We ask at which biaxial strain in the (11-20) plane the mean nearest-neighbour distance of TaNb4N5 (P-6m2) reaches 2.244 Å, within 0.003 Å. We answer this with r2SCAN calculations in VASP. Calculations are available only at -2.4, -1.2, 0, +1.2 and +2.4 %.

Our first run uses -1.2 % and returns 2.205 Å. The current result is too low. It is known that stretching a crystal usually moves its atoms apart. This points to 0 %, which yields 2.228 Å. A linear estimate from the last two runs points to about +0.8 %. We run the closest available setting, +1.2 %. This yields 2.237 Å. A straight line through the last two runs reaches the target near +2.1 %. The nearest available setting is +2.4 %. It gives 2.246 Å. It matches 2.244 Å within the tolerance. The search ends after four runs.